Task: find the share of Ti replaced by Co at which Ti (fcc) has a mean nearest-neighbour distance of 2.845 Å (tolerance 0.020 Å). Calculations are run with PET-OMat-S in UPET 0.3.1. Calculations can be carried out at 0, 25, 50 and 100 % and at no other settings.

The first run is made at 25 %. Result: 2.782 Å.
This is too low. The direction is not known from one run, so a second run is made at 50 %. It gives 2.583 Å.
Since the last step was in the wrong direction, the next run is at 0 %: 2.899 Å.
No setting meets the tolerance. The target of 2.845 Å lies between the results for 0 % and 25 %, which are neighbouring settings, but neither result is close enough. The closest is 0 %, with 2.899 Å. A straight line between the two results reaches the target at about 12 %.